We want the biaxial strain in the (0001) plane at which Al2CuAg (P-6m2) has a volume per atom of 15.39 Å³, give or take 0.02 Å³. I used PBE in SIESTA to find it. The runs are limited to -1.5, -1, -0.5 and 0 %.

I started at 0 %. That gives 15.49 Å³.

Right now the value is too high. Since stretching a crystal usually gives it more volume, I moved to -1 %. The value there is 15.27 Å³.

A linear estimate through the last two runs points to about -0.45 %. -0.5 % is the nearest setting available, and it gives 15.38 Å³.

At -0.5 % I get 15.38 Å³, which is within tolerance. That ends the search after three runs.